The target is a band gap on the k-point mesh of 2.36 eV, with a tolerance of 0.10 eV, and the candidates are 15 crystals that contain iron. Their band gap on the k-point mesh is calculated individually with PBE+U in VASP 6.6.1. A gap below 0.1 eV counts as zero. Earlier calculations provide the formation energy for all candidates. These values are collected below.

| candidate | formation energy (eV/atom) |
|---|---|
| TiFe5O8 (R-3m) | −2.008 |
| FeCoF5 (P2_1/c) | −2.502 |
| CdFeSi2O6 (C2/c) | −2.554 |
| Zn3FeCo3O8 (C2/m) | −1.422 |
| Cs2TlFeF6 (Fm-3m) | −2.752 |
| MnFe2Ag3O6 (P-3m1) | −1.286 |
| Gd2FeC4 (Ibam) | −0.227 |
| TaFePbO5 (C2/c) | −2.400 |
| Sr2Fe2F9 (P2_1) | −3.358 |
| K2Nb5FeO15 (Cmmm) | −2.758 |
| BaNaFeO3 (Cmce) | −2.163 |
| K3Mn2FeO6 (P-1) | −1.879 |
| EuEr4Fe2B7 (Cmmm) | −0.011 |
| Rb2FeSi2O6 (C222_1) | −2.674 |
| CrFe3Ag3O8 (C2/m) | −1.354 |

Within crystals that contain iron, those with a higher formation energy have in earlier results mostly shown a smaller band gap on the k-point mesh. The next candidate is chosen with this in mind.

For EuEr4Fe2B7, the first candidate, the calculation gives 0.00 eV. Since the value is too low, the search moves to a lower formation energy and takes K3Mn2FeO6 (−1.879 eV/atom), which yields 2.35 eV. Since this crystal matches the target of 2.36 eV, the search concludes with it.